We want to know the biaxial strain in the (0001) plane at which Ir (hcp) has an in-plane stress of 11.78 GPa, to within 1.00 GPa. The runs below were done with PBEsol in VASP. Keep in mind that runs exist for -2, -1, +1 and +2 % only.

At -2 %, the first run gives -15.02 GPa. Given that the value is too low and that more stretching needs more tensile stress, the appropriate next setting is +1 %. It yields 6.57 GPa. A straight line through the last two runs reaches the target at about +1.7 %. The nearest setting available is +2 %, which gives 12.38 GPa. This meets the target within the tolerance. In total the search took three runs.